Runs with PBEsol in the unnamed plane-wave code were used to locate the share of La replaced by Y at which the band gap of LaCuO2 (R-3m) equals 2.50 eV to within 0.01 eV. Calculations can only be done at 0, 33.3, 66.7 and 100 %.

I started at 0 %, which gives 2.38 eV.
The opening run was at the limit of the settings and gave too low a value. All other settings are therefore on the same side, and 66.7 % came next. It returned 2.50 eV.
That is within the tolerance, so the search stops here.